Searching among crystals that contain tin for a given volume per atom

Among 9 crystals that contain tin, which one has a volume per atom equal to 28.954 Å³, to within 0.600 Å³? We answer this by calculating the volume per atom of candidates in turn, using HSE06 in VASP 6.6.1.

The mean atomic mass of each candidate is already known and is given in the table below.

| candidate | structure | mean atomic mass (u) |
|---|---|---|
| Mg4ZnSnO6 | P-3m1 | 31.4 |
| SiSn3O8 | P3 | 42.7 |
| SnTe | R3m | 123.2 |
| AuSn | NiAs type | 157.8 |
| Ba2TiSnO6 | Fm-3m | 53.7 |
| Cu2HgSnSe4 | I-4 | 95.3 |
| MgSnAsP | I2_12_12_1 | 62.2 |
| SnPb5Se6 | C2/m | 135.7 |
| SnSb | rock salt | 120.2 |

For crystals that contain tin, earlier results indicate that the volume per atom is mostly larger where the mean atomic mass is higher. We let this steer the search.

1. For the first candidate, SnTe, we obtain a volume per atom of 32.433 Å³.
2. Too high, so a lower mean atomic mass is wanted. We take Cu2HgSnSe4 (95.3 u), which yields 24.961 Å³.
3. The straight line through the last pair of results reaches the target at a mean atomic mass of about 110.2 u. We therefore take SnSb, whose mean atomic mass is 120.2 u, and find 28.528 Å³.

This is the crystal that meets the target of 28.954 Å³, and we stop after three runs.